For TaB2 (P6/mmm), the share of Ta replaced by Mo is varied until the Poisson's ratio comes within 0.003 of 0.228. All runs use PBEsol in Quantum ESPRESSO. Calculations can be run at 0, 33.3, 66.7 and 100 % and at no other settings.

The search starts at 33.3 %. The result there is 0.245. The value lies above the target. A second point is needed. At 100 %, the result is 0.279. That step was in the wrong direction. A run at 0 %, on the opposite side, gives 0.227. This is within tolerance. The search ends at 0 %, with 0.227, after three runs.